Using BLYP in SIESTA, I calculate the effective electron mass of 10 crystals of three elements one by one until one comes to 0.49 mₑ, within 0.03 mₑ. Before these calculations, I relaxed the crystal structures with a different method, PBE. The table below lists the minimum direct gap of each candidate, taken from earlier calculations.

| candidate | structure | minimum direct gap (eV) |
|---|---|---|
| Cs3Sb2Cl9 | P321 | 2.542 |
| AlBO3 | R-3c | 6.139 |
| CaZnO2 | Cm | 2.042 |
| ScInN2 | P3m1 | 1.254 |
| Tl3As5O9 | P31m | 3.093 |
| Lu2Ge2O5 | P-3m1 | 1.140 |
| Al4P3N | R3m | 0.534 |
| Rb3As5O9 | P31m | 3.164 |
| K3As5O9 | P31m | 3.123 |
| TaSbO5 | Pm | 1.366 |

To pick candidates, I rely on what earlier results show for crystals of three elements: those with a larger minimum direct gap mostly have a larger effective electron mass. I start with Al4P3N. The calculation gives 0.21 mₑ. Since the value is too low, I move to CaZnO2, whose minimum direct gap is larger at 2.042 eV. The result is 0.33 mₑ. The result is below the target. I therefore choose Cs3Sb2Cl9, with a larger minimum direct gap of 2.542 eV, and get 1.07 mₑ. After three runs, I have not found the crystal I am looking for. The results so far and the rule that guided the search put its minimum direct gap between 2.042 eV and 2.542 eV, but none of the candidates I have not yet tried falls in that range. The closest result was for CaZnO2, at 0.33 mₑ.